### Searching among crystals that contain rhenium for a given minimum direct gap

Which of 13 crystals that contain rhenium has a minimum direct gap of 2.3 eV, within 0.1 eV? The minimum direct gap is calculated for one candidate at a time with PBE in VASP. The table below lists the mean nearest-neighbour distance of every candidate, taken from earlier calculations.

| candidate | mean nearest-neighbour distance (Å) |
|---|---|
| Ba2LiReO6 (Fm-3m) | 2.13 |
| TlReS4 (I4_1/amd) | 2.36 |
| CaReH9 (P6_3/mmc) | 1.77 |
| AgReO4 (I4_1/a) | 1.89 |
| SrReH9 (P6_3/mmc) | 1.78 |
| CsReSe4 (I4_1/amd) | 2.57 |
| BaCaRe2H18 (P-3m1) | 1.78 |
| AgReS4 (Fd-3m) | 2.22 |
| NaReS4 (I4_1/amd) | 2.28 |
| BaReH9 (P6_3/mmc) | 1.80 |
| Ba2NaReO6 (Fm-3m) | 2.15 |
| CsReS4 (I4_1/amd) | 2.44 |
| AgReS4 (I4_1/amd) | 2.22 |

For crystals that contain rhenium, earlier results suggest that the minimum direct gap is mostly smaller where the mean nearest-neighbour distance is larger. The choice of candidates follows this trend.

Starting with AgReS4 (I4_1/amd), the minimum direct gap comes out at 1.3 eV. To bring the value up, a crystal with a smaller mean nearest-neighbour distance is chosen: AgReO4, at 1.89 Å. It gives 2.3 eV. Since the value is within the tolerance, this crystal is the answer, and no further crystals need to be checked.